Calculations with PET-OMat-S in UPET 0.3.1 are used to find the pressure at which Al7GaP4N4 (Pm) has a lattice parameter a of 6.02 Å, to within 0.01 Å. The choice is limited to 0, 2, 4 and 6 GPa, because runs were possible only at these settings.

At 0 GPa, the first calculation gives 6.06 Å. Up to this point the value was too high. It is known that pressure usually shortens the lattice parameters, so the search moved to 4 GPa and obtained 5.98 Å. From a straight line through the last two runs, the target should be reached near 2.0 GPa. The run at 2 GPa, the nearest available setting, gives 6.02 Å. The difference from the target is within the tolerance, and the search was complete after three runs.